### Screening point defects in crystals that contain magnesium for a target change in volume per atom

We searched among 15 point defects in crystals that contain magnesium for one with a change in volume per atom of -0.8 %, within 0.2 %, calculating the change in volume per atom with HSE06 in the unnamed code for one candidate at a time.

Earlier calculations provide the distance to the site's neighbours for each candidate, and these values are collected in the following table.

```
candidate   crystal structure                      defect  mean distance to neighbours (Å)
Mg2Pt                  I4/mcm  Tl-doped, cell of 24 atoms                            2.854
Ba2MgP2                  Ibam   S-doped, cell of 30 atoms                            2.619
MgHgS2                     Cm  Ag-doped, cell of 32 atoms                            2.518
MgTiNi2Sb2              I-42d                    6.25% Te                            2.827
MgHg3Te4                I-42m  Cd-doped, cell of 32 atoms                            2.840
MgMoO4                   C2/m  Ta-doped, cell of 24 atoms                            1.843
Ba2MgGa7                P-4m2                      10% La                            3.490
MgAl2O4                  Cmcm  Ga-doped, cell of 70 atoms                            1.978
MgSe                 wurtzite  Ga-doped, cell of 48 atoms                            2.629
MgTi2O5                  Cmcm   S-doped, cell of 48 atoms                            2.358
Mg2CdSeS2              Cmc2_1  Sb-doped, cell of 36 atoms                            2.794
MgO                 rock salt  Te-doped, cell of 54 atoms                            2.347
MgGa3Ni4                 R-3m  In-doped, cell of 32 atoms                            2.594
Mg2Ga3Ru                 R-3m  Zn-doped, cell of 24 atoms                            2.815
MgGeO3                    R-3   S-doped, cell of 40 atoms                            2.253
```

Since earlier results for point defects in crystals that contain magnesium show that a smaller change in volume per atom is mostly found where the distance to the site's neighbours is larger, the search was directed accordingly.

We began with Ag-doped MgHgS2, for which the calculation yields 0.2 %.

As the value lies above the target, the search continued with Sb-doped Mg2CdSeS2, which has a larger distance to the site's neighbours of 2.794 Å and gives 1.8 %.

The value for Sb-doped Mg2CdSeS2 departs further from the target, against the expected trend, so the distance to the site's neighbours evidently does not determine the outcome on its own. We nevertheless continued the search. As the value lies above the target, the search continued with Tl-doped Mg2Pt, which has a larger distance to the site's neighbours of 2.854 Å and gives 0.8 %.

This is above the target, so we turned to a crystal with a larger distance to the site's neighbours, namely Ba2MgGa7 with 10% La (3.490 Å), which gives -0.9 %.

This crystal is therefore the one sought, and the search ended after four runs.